For MgZnO2 (P3m1), we look for the thickness of a film with (11-20) faces at which the electron affinity comes to 3.702 eV within 0.010 eV. All runs use PBEsol and are done in GPAW 26.7.0. Runs can be done at 4.9, 6.5, 8.2 and 9.8 Å, but not at any setting in between or beyond.

A first calculation at 8.2 Å yields 3.646 eV. We are below the target, and with only one run we cannot say which way to go. Trying 9.8 Å gives 3.704 eV. That meets the target of 3.702 eV. The search is complete after two runs.